## Locating the thickness of a hydrogen-capped film with (100) faces that yields a desired minimum direct gap for SiGe (Pmma)

We determine the thickness of a hydrogen-capped film with (100) faces at which SiGe (Pmma) attains a minimum direct gap of 1.254 eV to within 0.050 eV, using PBE in CP2K 2026.2. Calculations are available only at 4, 5.9, 7.9 and 9.9 Å.

We start at 4 Å and obtain 2.234 eV. The first run used a setting at one end of the available range and gave a value above the target, so only settings on one side remain. The next run, at 5.9 Å, gives 1.639 eV. Right direction, insufficient step: we continue to 9.9 Å and obtain 1.221 eV. This value falls inside the tolerance, which concludes the search.